**Finding the biaxial strain in the (001) plane at which In7Sb3As3P (Imm2) reaches a chosen density**

For In7Sb3As3P (Imm2), the question is what biaxial strain in the (001) plane gives a density of 5.60 g/cm³, within 0.01 g/cm³. Runs at different settings were calculated in UPET 0.3.1 with PET-OMAD-S. It should be kept in mind that runs are possible only at -3, -2, -1 and 0 %.

A first run is made at 0 %, and it gives 5.56 g/cm³. At this stage the value is too low. Since stretching a crystal usually lowers its density, the search moved to -1 %, and the calculation there gave 5.60 g/cm³. This meets the target of 5.60 g/cm³ within the tolerance, and the search ends.